One candidate at a time, calculations with PET-OMAD-S in UPET 0.3.1 determine the maximum zone-centre phonon frequency without LO shift until one of 11 crystals that contain indium gives 310.1 cm⁻¹ within 20.0 cm⁻¹.

The table below lists the mean nearest-neighbour distance for each candidate, taken from earlier calculations.

```
candidate,structure,mean nearest-neighbour distance (Å)
InSbTe2,R-3m,3.109
YIn4N5,I4/m,2.283
Ga3In2As2P3,R3m,2.424
In2B2SbAs2P,C2,2.196
Ga2InBi2As,Cm,2.595
Ga2In5Sb7,R3m,2.751
InAlN2,I-42d,1.966
AlGa3InSb5,R3m,2.666
AlIn5As6,Cm,2.560
GaIn2P3,P3m1,2.449
Al2In,I4/mmm,2.887
```

The search relies on a trend from earlier results for crystals that contain indium: where the mean nearest-neighbour distance is larger, the maximum zone-centre phonon frequency without LO shift is mostly lower.

1. Ga2In5Sb7 comes first and gives 205.1 cm⁻¹.
2. The result falls short of the target. The search moves to a smaller mean nearest-neighbour distance and takes AlIn5As6 (2.560 Å), which gives 322.0 cm⁻¹.

This crystal meets the target of 310.1 cm⁻¹, so no further candidate follows.